A wanted Young's modulus sought among crystals that contain tin

A Young's modulus of 76 GPa, to within 4 GPa, is the aim of a search among 13 crystals that contain tin. Candidates are calculated one at a time with SevenNet-0 in SevenNet 0.13.0.

Earlier calculations give the following values of the mean nearest-neighbour distance for the candidates.

| candidate | structure | mean nearest-neighbour distance (Å) |
|---|---|---|
| Sr2HfSnO6 | P4/m | 2.194 |
| FeSnBi2O6 | R3 | 2.139 |
| SnPb3Se4 | P4/mmm | 3.071 |
| Mg2Sn | antifluorite | 2.951 |
| Sn3PbS4 | Pm-3m | 2.942 |
| Cd2SnTe2Se | Imm2 | 2.954 |
| NiAg2Sn | Pm | 2.668 |
| Na2ZnSnO4 | C2/m | 2.194 |
| Ge3Sn3N8 | Cc | 1.910 |
| Co3Sn2Te2 | R-3m | 2.542 |
| SrSnSO2 | P4/mmm | 2.339 |
| Ni3Cu3Sn2 | Pmm2 | 2.598 |
| GeSnCO | R3m | 2.096 |

Earlier results for crystals that contain tin indicate that a larger mean nearest-neighbour distance mostly comes with a lower Young's modulus, and the candidates are chosen with this in mind. The search starts with Sr2HfSnO6, giving 213 GPa. The value lies above the target. The next candidate, SnPb3Se4, has a larger mean nearest-neighbour distance (3.071 Å) and yields 48 GPa. The last two results, joined by a straight line, suggest a mean nearest-neighbour distance of about 2.922 Å. Among those left, Sn3PbS4 (2.942 Å) is closest, and it gives 54 GPa. A mean nearest-neighbour distance of about 2.469 Å is estimated for the target by a straight line through the last two points. Co3Sn2Te2, with 2.542 Å, comes nearest and yields 105 GPa. A straight line through the last two results places the target at a mean nearest-neighbour distance of about 2.769 Å. Of the remaining candidates, NiAg2Sn comes nearest (2.668 Å) and gives 29 GPa. With a straight line through the last two results, the target is placed at a mean nearest-neighbour distance of about 2.590 Å. Of the candidates left, Ni3Cu3Sn2 is nearest, at 2.598 Å, and the result is 76 GPa. This crystal matches the target of 76 GPa, and the search is stopped.